A value of the pressure is looked for at which the mean nearest-neighbour distance of Ba2ZnMoO6 (Fm-3m) lies within 0.003 Å of 2.115 Å. The calculations are done in VASP with PBE. The choice of settings is limited, since a run can be set up only at 0, 4, 8, 12 and 16 GPa.

The search is started at 0 GPa, where 2.156 Å is obtained. So far the result is too high. It is known that pressure usually brings the atoms closer together. Accordingly, 8 GPa is tried next, and 2.127 Å is obtained. A straight line through the last two runs reaches the target at about 11.3 GPa. The nearest setting available is 12 GPa, where 2.115 Å is obtained. This is within the tolerance, so the search is complete.